Using VASP with LDA, candidates from 12 crystals of space group R3m are calculated one by one until the mean nearest-neighbour distance matches 2.6318 Å within 0.0200 Å. The following table gives the mean atomic mass, which is known in advance for all candidates:

| candidate | mean atomic mass (u) |
|---|---|
| HfSi2N4 | 42 |
| Li4HgRh2Si | 58 |
| ZrSeS | 67 |
| Hf2Mo2C3N | 75 |
| GeSn5C4 | 71 |
| Si3Ge | 39 |
| MoAsBr | 84 |
| Ti2Nb2VN5 | 40 |
| PdPtSe2 | 115 |
| AlGa4Sb5 | 91 |
| In4TeSe2S | 97 |
| Al2Ga3Sb3As2 | 78 |

To pick the next candidate, we use a trend seen in earlier results for crystals of space group R3m: a higher mean atomic mass mostly comes with a larger mean nearest-neighbour distance.

We start with Al2Ga3Sb3As2. Its mean nearest-neighbour distance comes out as 2.5250 Å. Since the result is too low, we pick a crystal with a higher mean atomic mass, namely AlGa4Sb5 (91 u), and get 2.6258 Å. That is within the tolerance, so this crystal is the answer, found after two runs.